**Biaxial strain in the (10-10) plane as a control parameter for the density of Mg3ZnO4 (R-3m)**

The aim here is to find the biaxial strain in the (10-10) plane at which the density of Mg3ZnO4 (R-3m) equals 4.341 g/cm³ to within 0.007 g/cm³. The calculations use optB88-vdW as implemented in SIESTA. Calculations are available only at -2.25, -1.5, -0.75 and 0 %.

At 0 %, the starting point, the value is 4.296 g/cm³. It is known that stretching a crystal usually lowers its density. Given a result that is too low, the search continued with -1.5 %, which gave 4.396 g/cm³. A straight line through the previous two results crosses the target at about -0.68 %. Taking the nearest available setting, -0.75 %, yields 4.346 g/cm³. This satisfies the tolerance around the target 4.341 g/cm³, and the search concludes after three runs.

The following table summarises every run discussed above, listed in the order of execution.

```json
[
  {"strain (%)": 0, "density (g/cm³)": 4.296},
  {"strain (%)": -1.5, "density (g/cm³)": 4.396},
  {"strain (%)": -0.75, "density (g/cm³)": 4.346}
]
```